**Searching crystals of space group P-43m that contain selenium for a target band gap**

Candidates: 9 crystals of space group P-43m that contain selenium. Wanted: a band gap of 3.678 eV, tolerance 0.100 eV. The band gap is computed candidate by candidate with GLLB-SC in GPAW 26.7.0. The crystal structures were relaxed beforehand with PBE. Candidates and their known mean atomic mass:

| candidate | mean atomic mass (u) |
|---|---|
| Be4SeS3 | 26.4 |
| TaCu3Se4 | 85.9 |
| Cd4Se3S | 89.8 |
| Mg3CdSe4 | 62.7 |
| Be4Se3S | 38.1 |
| Cd4SeS3 | 78.1 |
| Cd4Te3Se | 113.9 |
| Cd4TeSe3 | 101.8 |
| NbTl6AsSe8 | 126.6 |

Guide for this search: among crystals of space group P-43m that contain selenium, those with a higher mean atomic mass mostly have a smaller band gap. This comes from earlier results. Cd4Te3Se is calculated first. It gives 1.132 eV. The value is too low, so the search moves to a lower mean atomic mass. Be4Se3S has 38.1 u, and its result is 4.208 eV. Linear estimate: mean atomic mass about 51.2 u. Closest left: Mg3CdSe4, at 62.7 u. Value: 3.645 eV. This crystal fits. The search is complete after three runs.